We now ask at which pressure the maximum zone-centre phonon frequency without LO shift of LaAgSb2 (P4/nmm) reaches 181.2 cm⁻¹, to within 3.0 cm⁻¹, and we answer this with calculations using PBEsol in VASP 6.6.1. Here the choice is limited: a run can be performed at 0, 2, 4 and 8 GPa, and at no other setting.

The first run, at 0 GPa, gives 160.5 cm⁻¹. A value that is too low at an end of the range tells us which way to go, since settings exist on one side only. The next step is 2 GPa, and this run gives 168.7 cm⁻¹. Fitting a straight line to the last two points, we expect the target at about 5.0 GPa, so the next run is at 4 GPa, the nearest available setting. It yields 176.1 cm⁻¹. The last step went in the right direction but not far enough, so we move further on, to 8 GPa. It gives 189.2 cm⁻¹. The neighbouring settings 4 GPa and 8 GPa give results on either side of the target of 181.2 cm⁻¹, yet neither falls within the tolerance. The closer of the two is 4 GPa, with 176.1 cm⁻¹, and a straight line between the two results would reach the target at about 5.6 GPa.